Finding the biaxial strain in the (001) plane that gives BaAl4 (I4/mmm) a chosen volume per atom

The volume per atom of BaAl4 (I4/mmm) should come to 24.72 Å³, within 0.07 Å³. The question is which biaxial strain in the (001) plane achieves this. Runs with r2SCAN in GPAW are used to find out. Settings are fixed in advance. They are 0, +1.5, +3 and +4.5 %, and runs are possible at these only.

The search starts at 0 %. The result is 23.72 Å³. So far the result is too low. Since stretching a crystal usually gives it more volume, the search moves to +1.5 %. That run gives 24.24 Å³. A straight line through the last two runs reaches the target at about +2.9 %. The nearest available setting is +3 %. It gives 24.69 Å³. This lies within the tolerance. The search took three runs.

All runs are collected below. The order is the order of calculation.

| strain (%) | volume per atom (Å³) |
|---|---|
| 0 | 23.72 |
| 1.5 | 24.24 |
| 3 | 24.69 |